To find a crystal among 10 crystals of space group Pmn2_1 with a minimum direct gap of 1.0 eV to within 0.1 eV, sequential r2SCAN calculations were carried out in VASP. Values of the mean nearest-neighbour distance from earlier calculations were available for all candidates and are given below.

<table>
<tr><th>candidate</th><th>mean nearest-neighbour distance (Å)</th></tr>
<tr><td>YTi2AuO6</td><td>1.95</td></tr>
<tr><td>Ga2AsCl</td><td>2.43</td></tr>
<tr><td>CdSeO4</td><td>1.75</td></tr>
<tr><td>In2SeS</td><td>2.57</td></tr>
<tr><td>AlInP2</td><td>2.41</td></tr>
<tr><td>SiGe2</td><td>2.41</td></tr>
<tr><td>ZrSiO4</td><td>1.86</td></tr>
<tr><td>HfSnO4</td><td>2.07</td></tr>
<tr><td>Ga2SbAs</td><td>2.50</td></tr>
<tr><td>Li2CdSnS4</td><td>2.42</td></tr>
</table>

Among crystals of space group Pmn2_1, a larger mean nearest-neighbour distance had mostly gone with a smaller minimum direct gap in earlier results, and this was used to select the next candidate.

For Ga2SbAs, calculated first, the minimum direct gap came out as 0.3 eV. As the result was too low, AlInP2 followed, with a smaller mean nearest-neighbour distance of 2.41 Å. It gave 1.9 eV. Drawing a straight line through the last two results gave an estimated mean nearest-neighbour distance of about 2.46 Å. The closest remaining candidate was Ga2AsCl, with 2.43 Å, which gave 1.4 eV. The search terminated after three runs without identifying the wanted crystal. Its mean nearest-neighbour distance was constrained by the results and the guiding rule to lie between 2.43 Å and 2.50 Å, yet the untried candidates all lay outside this range. The result closest to it was 1.4 eV, obtained for Ga2AsCl.